Choosing the biaxial strain in the (001) plane for a set minimum direct gap in MgSe (rock salt)

The task is to find the biaxial strain in the (001) plane at which MgSe (rock salt) has a minimum direct gap of 2.69 eV, within 0.02 eV. The calculations use PBE+D3(BJ) in ABINIT. Runs are possible only at -1.2, 0, +1.2 and +2.4 %.

A first calculation at +2.4 % yields 2.39 eV. The first run used an end setting. Its result is too low. So the remaining candidates all lie on one side. The run at +1.2 % comes next. It yields 2.54 eV. A straight line through the last two runs reaches the target near 0.0 %. The nearest available setting is 0 %, which gives 2.69 eV. This is within the tolerance. The search ends.